# Finding a chosen electron affinity among films with (001) faces

The aim is to find, among 10 films with (001) faces, a crystal whose electron affinity is 3.110 eV, to within 0.090 eV. Candidates are calculated one after the other using HSEsol in VASP. Each crystal structure had first been relaxed with PBEsol, and these calculations build on that.

For each candidate, the band gap is known from earlier calculations:

| candidate | crystal structure | film | band gap (eV) |
|---|---|---|---|
| SnF2(001) | P2_12_12_1 | 8.2 Å | 4.593 |
| Sr3Zn2S5(001) | – | 15 Å, Zn at the surface | 0.991 |
| SnTe(001) | rock salt | 12.6 Å | 0.582 |
| ZnO(001) | rock salt | 6.4 Å | 2.328 |
| TiO2(001) | P4_2/mnm | 4.4 Å | 2.881 |
| SnSO(001) | P2_13 | 5.7 Å | 1.415 |
| SnPb2S3(001) | Immm | 12.4 Å | 1.045 |
| PbTe(001) | rock salt | 16.1 Å | 1.142 |
| SiGe(001) | Pmma | 5.5 Å, H-capped | 2.659 |
| Sr3Pb2S5(001) | – | 15 Å, Pb at the surface | 1.851 |

Earlier results for films with (001) faces show that those with a larger band gap mostly have a smaller electron affinity, which helps guide the choice. A first calculation for SnPb2S3(001) yields an electron affinity of 3.205 eV. That is above the target. Next comes PbTe(001), with a larger band gap of 1.142 eV, and it gives 3.758 eV. Against the rule of thumb, PbTe(001) ends up further from the target. Clearly the band gap is not the only thing that matters here, so the search continues. Since the result is above the target, a crystal with a larger band gap comes next. Sr3Pb2S5(001), at 1.851 eV, gives 3.181 eV. This is the crystal that was being looked for, so the search ends here.